15 films with (100) faces. Looking for an ionisation energy of 4.77 eV (within 0.10 eV). One calculation per candidate, PBE in GPAW. Mean nearest-neighbour distance of the candidates, from earlier calculations:

```
candidate         crystal structure    film  mean nearest-neighbour distance (Å)
ZnCd2S3(100)                  I-4m2   8.1 Å                                2.413
RbAlF4(100)                  P4/mbm   7.8 Å                                1.975
ZrO2(100)                  P4_2/nmc   9.1 Å                                2.059
TiO2(100)                    rutile  11.6 Å                                1.889
NbSi2BiO8(100)                I-4m2   6.9 Å                                1.737
YTeF(100)                    P4/nmm  10.1 Å                                2.599
BaLi2Si(100)                   Pmmn   9.3 Å                                2.783
Al2O3(100)                     C2/m   5.8 Å                                1.806
CsNa2BO3(100)                  Pmmn  11.7 Å                                1.876
ZnGeN2(100)                  Pna2_1  13.8 Å                                1.886
Al5AsP4(100)                    I-4  13.2 Å                                2.369
Al2Ga2InSb5(100)               Imm2   6.7 Å                                2.701
Ga2AsP(100)                  Pmn2_1   3.9 Å                                2.368
Cd5Te2Se3(100)                 Imm2   6.8 Å                                2.668
Ga3Sb2As(100)                  Imm2   4.3 Å                                2.523
```

Among films with (100) faces, earlier results link a larger mean nearest-neighbour distance to a lower ionisation energy in most cases. The choice follows this. Run 1 is NbSi2BiO8(100). Its ionisation energy comes out at 6.63 eV. The value is too high. With a larger mean nearest-neighbour distance of 2.368 Å, Ga2AsP(100) is next and gives 5.45 eV. Linear estimate for mean nearest-neighbour distance: 2.732 Å. Al2Ga2InSb5(100) is closest among those left, with 2.701 Å. Value 4.76 eV. This is the crystal we were looking for. The search ends.